## Locating a required effective hole mass among crystals of space group F-43m

Exercise: which of 11 crystals of space group F-43m has an effective hole mass of 0.42 mₑ, within 0.03 mₑ? The effective hole mass is calculated with PBE in CP2K, one candidate at a time. A separate method, PBEsol, was used to relax the structures first. Below, band gap for each candidate, taken from earlier calculations.

```
candidate     band gap (eV)
MgFePbH6               0.68
Li5PO                  0.66
BaHfTiSnO6             2.29
HfTiSnPbO6             2.08
KLaNbBiO6              1.40
MgAl4CdO8              3.64
TiAl2Ru                0.46
Li5SbO                 0.82
Li5AsO                 0.42
Sc4ZnCdO8              3.14
Zr6SnPbO8F12           2.45
```

Guide: in earlier results for crystals of space group F-43m, the effective hole mass is mostly larger where the band gap is larger.

1. Candidate 1 is Sc4ZnCdO8, which gives 0.94 mₑ.
2. Since the value is too high, Zr6SnPbO8F12 follows, its band gap being smaller at 2.45 eV. It yields 0.86 mₑ.
3. Too high, so the next pick has a smaller band gap: HfTiSnPbO6, 2.08 eV, giving 0.40 mₑ.

This is the one looked for. It agrees with 0.42 mₑ within the tolerance.